Search among crystals of three elements for a given longitudinal speed of sound

The 13 candidates are crystals of three elements, and the aim is a longitudinal speed of sound of 5.9 km/s within 0.2 km/s. Calculations use MACE-MPA-0+D3(BJ) in MACE, one candidate per run. The candidates and their mean nearest-neighbour distance, taken from earlier calculations:

| candidate | structure | mean nearest-neighbour distance (Å) |
|---|---|---|
| Al4As3P | Pmm2 | 2.41 |
| MgGeO3 | R32 | 1.94 |
| LiAgCl2 | P4/mmm | 2.68 |
| BeSnS2 | Cm | 2.20 |
| Li2AgI3 | Cmc2_1 | 2.74 |
| MgSiO3 | C2/m | 1.78 |
| ZrNiGe | half-Heusler | 2.53 |
| NaAgCl2 | P4/mmm | 2.77 |
| SiGeO4 | F-43m | 1.63 |
| LuGaO3 | R32 | 2.05 |
| In5AsP4 | I-4m2 | 2.57 |
| ScGa3O6 | R32 | 1.95 |
| Mg2TeSe | R-3m | 2.79 |

Previous results for crystals of three elements indicate that a larger mean nearest-neighbour distance mostly comes with a lower longitudinal speed of sound. Candidates were chosen with this in mind.

A first calculation, for SiGeO4, gives 8.8 km/s. To bring the result down, BeSnS2 is calculated next, with a larger mean nearest-neighbour distance of 2.20 Å. It gives 4.1 km/s. A straight line through the last two results puts the target at a mean nearest-neighbour distance of about 1.98 Å. Of those left, ScGa3O6 comes nearest (1.95 Å) and gives 7.3 km/s. A straight line through the last two points meets the target at a mean nearest-neighbour distance of about 2.06 Å. LuGaO3 is taken as nearest, at 2.05 Å, and gives 5.8 km/s. With this, a crystal matching the target of 5.9 km/s is identified. The search ends here.